A crystal of required maximum zone-centre phonon frequency without LO shift, sought among crystals that contain phosphorus

Which of 9 crystals that contain phosphorus has a maximum zone-centre phonon frequency without LO shift of 436 cm⁻¹, within 10 cm⁻¹? The maximum zone-centre phonon frequency without LO shift is calculated for one candidate at a time with BLYP in SIESTA.

Values of the volume per atom from earlier calculations are given for each candidate in the table below.

```
candidate,volume per atom (Å³)
LiMgP (P4/nmm),19.8
CaZrP2 (R-3m),22.3
Li4CdP2 (R-3m),20.3
Al2PN (P3m1),16.1
Sc2PI3 (P4/mmm),32.0
Zn2PCl (P-4m2),27.1
AlB2PN2 (P3m1),10.1
MoP (WC type),15.4
Al4AsP3 (R3m),22.6
```

In earlier results for crystals that contain phosphorus, those with a larger volume per atom have mostly shown a lower maximum zone-centre phonon frequency without LO shift. The search makes use of this. The search begins with Sc2PI3, which gives 234 cm⁻¹. The result falls short of the target. The next candidate is therefore Zn2PCl, whose volume per atom is smaller at 27.1 Å³, and it yields 338 cm⁻¹. From the last two results, a linear estimate suggests a volume per atom of about 22.5 Å³. The remaining candidate nearest to this is Al4AsP3 (22.6 Å³), giving 438 cm⁻¹. That result is within the tolerance, and this crystal is therefore the one sought.